At which share of Li replaced by Na does the volume per atom of Li2O (antifluorite) reach 14.01 Å³, within 0.30 Å³? Calculations with PBEsol in VASP answer this. No setting other than 0, 37.5, 62.5, 75 and 100 % can be run.

The first run, at 0 %, gives 8.04 Å³. Since the first run was already at an end of the range and came out too low, all remaining settings lie on one side. 37.5 % is next and gives 10.53 Å³.

A straight line through the last two runs reaches the target near 90 %. The nearest available setting, 100 %, gives 14.09 Å³. That is within tolerance, so no further run is needed. The search took three runs.

The full sequence of runs is given below.

\begin{tabular}{lr}
\hline
share replaced (\%) & volume per atom (Å³) \\
\hline
0 & 8.04 \\
37.5 & 10.53 \\
100 & 14.09 \\
\hline
\end{tabular}